### Pressure and the density of In2SbAs (P-4m2)

The pressure is varied until the calculated density of In2SbAs (P-4m2) comes within 0.030 g/cm³ of 5.786 g/cm³. All runs use PBE in VASP. Results may be obtained at 0, 2, 4 and 6 GPa, but not at intermediate or other settings.

The initial run is made at 0 GPa and gives 5.360 g/cm³. At this stage the result was too low. It is known that pressure raises the density. Accordingly, the search moved to 2 GPa, where the calculated value was 5.596 g/cm³. A linear estimate from the last two runs places the target near 3.6 GPa. The closest available setting is 4 GPa, which gives 5.802 g/cm³. As this is within the tolerance of the target value, no further runs were made. The search required three runs.